Finding the biaxial strain in the (001) plane that gives TiO2 (I4_1/amd) the wanted static permittivity

The task is to find out at which biaxial strain in the (001) plane the static permittivity of TiO2 (I4_1/amd) equals 32.96, within 0.90, using calculations with PBEsol in Quantum ESPRESSO 7.5. One practical point before we go on: calculations can be done only at -3, -2, -1 and 0 %.

The calculation at 0 % comes first and gives 50.74. Here is what we know so far: the first run used the end of the range, and its value is too high. The remaining settings all lie on one side of it. Trying -2 % next, we get 37.14.

With a straight line through the two latest results, we expect the target near -2.6 %. The nearest setting we have is -3 %, and there we get 32.91. This falls within the tolerance, so the search is finished.

The table below lists every run described above, in the order in which it was made.

| strain (%) | static relative permittivity |
|---|---|
| 0 | 50.74 |
| -2 | 37.14 |
| -3 | 32.91 |